Task: among 13 crystals that contain tungsten, find one with a product of resistivity and mean free path of 6.036 ×10⁻¹⁶ Ω m² ± 0.500 ×10⁻¹⁶ Ω m². Candidates are calculated one by one with r2SCAN in the unnamed plane-wave code. The volume per atom of each candidate, taken from earlier calculations, is listed below.

| candidate | volume per atom (Å³) |
|---|---|
| VWSi2Ge2 (Amm2) | 13.9 |
| TaW3 (Cmmm) | 16.3 |
| TiNiWMo (F-43m) | 14.5 |
| Ta2WMo3 (P4/mmm) | 16.4 |
| Ti2AlW (P4/mmm) | 16.1 |
| AlIr2W (P4/mmm) | 14.1 |
| IrRuWMo (Pmmm) | 14.7 |
| NbWC2 (Imm2) | 11.0 |
| WMoSi2Ge2 (Amm2) | 14.2 |
| Ta5W (Cmmm) | 17.6 |
| Ta3WSi2 (Fmm2) | 15.6 |
| NiW2B2 (Immm) | 10.2 |
| TiWSiC (Pmm2) | 13.2 |

Among crystals that contain tungsten, earlier results indicate that a larger volume per atom mostly goes with a smaller product of resistivity and mean free path. The choice of candidates was guided by this.

The first candidate is TiWSiC. Its product of resistivity and mean free path comes out as 11.974 ×10⁻¹⁶ Ω m².

The value exceeds the target. A larger volume per atom is chosen, that of WMoSi2Ge2 (14.2 Å³), giving 55.024 ×10⁻¹⁶ Ω m².

Contrary to expectation, WMoSi2Ge2 lies further from the target. So the volume per atom alone does not decide the outcome, and the search goes on. Since the result is too high, Ta2WMo3 follows, its volume per atom being larger at 16.4 Å³. It gives 8.628 ×10⁻¹⁶ Ω m².

Too high. Next is Ta5W, whose volume per atom is larger (17.6 Å³). Result: 5.875 ×10⁻¹⁶ Ω m².

This crystal is the one sought, and the search ends here.